### Target ionisation energy of ZrHfSe4 (single layer) and the corresponding biaxial strain in its plane

The task is to find the biaxial strain in its plane at which the ionisation energy of ZrHfSe4 (single layer) reaches 5.66 eV, to within 0.01 eV. Calculations with PBE in Quantum ESPRESSO 7.5 are used to answer it. The geometries used here are those obtained from an earlier relaxation with PBEsol. For this study, calculations are possible at 0, +1, +2 and +3 % and at no other setting.

We began at 0 %, which gives 5.47 eV.

The initial run was made at a limit of the range, and its value is below the target. With only one side left to explore, the next run is +2 %. The result is 5.66 eV. The result is within tolerance of the target of 5.66 eV, and the search closes here.